Adjusting the share of Te replaced by Se to reach a target mean nearest-neighbour distance in BiSbTe3 (single layer)

For BiSbTe3 (single layer), the aim was to find the share of Te replaced by Se at which the mean nearest-neighbour distance reaches 2.90 Å, to within 0.01 Å. The calculations were made with r2SCAN in VASP 6.6.1. The calculations can only be carried out at 0, 33.3, 50, 83.3 and 100 %, so the answer is limited to these settings.

At 83.3 %, the first calculation gave 2.88 Å.

This value is too low. As one run does not show which way to go, I tried 33.3 % next, which gave 2.93 Å.

A linear estimate based on the last two runs gives about 63 %, so I took the nearest available setting, 50 %. It gave 2.90 Å.

With this result the target is met within the tolerance, after three runs.